### Finding the biaxial strain in the (10-10) plane at which Ru (hcp) reaches a target minimum optical phonon frequency

Target: a minimum optical phonon frequency of 130.99 cm⁻¹ ± 5.00 cm⁻¹ for Ru (hcp). Runs with EAM in LAMMPS 22 Jul 2025 vary the biaxial strain in the (10-10) plane until the target is met. Runs are possible only at -3, -1.5, 0, +1.5 and +3 %.

The first try uses 0 % and yields 159.45 cm⁻¹. The value lies above the target, and a single point gives no direction. We therefore try +3 % and get 186.12 cm⁻¹. A linear estimate places the target at about -3.2 %. Since -3 % is the nearest available setting, the next run uses it and gives 92.28 cm⁻¹.

With the target between the values at -3 % and 0 %, the next setting is -1.5 %, between the two. It yields 128.25 cm⁻¹. With this result inside the tolerance, the search ends. It takes four runs in all. Between the runs, an interpolation puts exactly 130.99 cm⁻¹ at about -1.37 %.

This table collects the runs described above and keeps their original order.

| strain (%) | min. optical phonon at Γ (cm⁻¹) |
|---|---|
| 0 | 159.45 |
| 3 | 186.12 |
| -3 | 92.28 |
| -1.5 | 128.25 |